Search among crystals that contain lithium for a wanted band gap

Question: which of 11 crystals that contain lithium has a band gap of 1.16 eV, within 0.10 eV? The band gap is calculated for one candidate at a time with PBEsol in VASP. Candidates and their formation energy from prior calculations:

```
candidate        structure  formation energy (eV/atom)
CsLiMoSe4            F-43m                      -0.556
LiHS                Pmc2_1                      -0.792
LiCd2Ge              F-43m                      -0.063
Li8AlGa3Rh4          P-43m                      -0.459
LiLaSn2O6            I-42m                      -2.176
Li2HCl                R-3m                      -1.070
Li4NiPdAs4            C2/m                      -0.484
Li2CoNiO4            I-4m2                      -1.410
Na3LiS6                 Cm                      -0.693
CsRb3Li2In2Cl12        R3m                      -1.693
Li2PbSb2O7          I4/mmm                      -1.610
```

The choice of candidate relies on earlier results for crystals that contain lithium, in which a higher formation energy mostly came with a smaller band gap.

Run 1: LiCd2Ge. Result 0.00 eV. Being below the target, this result points to a crystal with a lower formation energy. Li4NiPdAs4, whose formation energy is -0.484 eV/atom, gives 0.00 eV. Since the value is below the target, Li2HCl follows, with its lower formation energy of -1.070 eV/atom. It gives 3.90 eV. From a linear estimate the target lies at a formation energy of about -0.658 eV/atom. Na3LiS6, with -0.693 eV/atom, comes nearest of those left and gives 1.14 eV. The target was 1.16 eV, and this crystal meets it. Search stopped after four runs.